At which number of layers does the electron affinity of MoS2 (P6_3/mmc) come to 4.39 eV, within 0.01 eV? I used optB86b-vdW calculations in VASP to find out. For the structures I relied on a prior relaxation with PBE+D3(BJ). I can only run the calculation at the following settings: 1, 2, 3 and 5 layers.

A first calculation at 1 layer gives 4.29 eV.

At the extreme setting used first, the result was too low. I therefore turned to the remaining side and ran 3 layers, which gives 4.47 eV.

The target lies between the results at 1 layer and 3 layers, so I ran 2 layers, which lies between them. It gives 4.39 eV.

With this result the search is finished, after three runs in total.